The goal is to find, among 12 crystals of space group R-3, a crystal with a band gap of 4.3 eV. A deviation of 0.2 eV is accepted. The band gap of each candidate is computed separately with HSEsol in VASP. Before these calculations, all structures had been relaxed with PBE. The known mean atomic mass of each candidate is given in the following table.

\begin{tabular}{lr}
\hline
candidate & mean atomic mass (u) \\
\hline
La2HfPbO6 & 76 \\
LaScB2O6 & 30 \\
ScAlO3 & 24 \\
CaSnO3 & 41 \\
LaIrPb2O6 & 84 \\
Hf8O13 & 78 \\
La2GaInO6 & 56 \\
CdSnO3 & 56 \\
CaPtF6 & 44 \\
MgTiO3 & 24 \\
La2WO6 & 62 \\
Ti8O13 & 28 \\
\hline
\end{tabular}

The choice of candidates follows a trend seen in earlier results for crystals of space group R-3. In these, a higher mean atomic mass usually comes with a smaller band gap.

First, CdSnO3 is calculated. The result is 2.4 eV. This is too low. A crystal with a lower mean atomic mass is next: CaSnO3, with 41 u. It gives 4.4 eV. This is the crystal that was looked for. No further candidates need to be checked.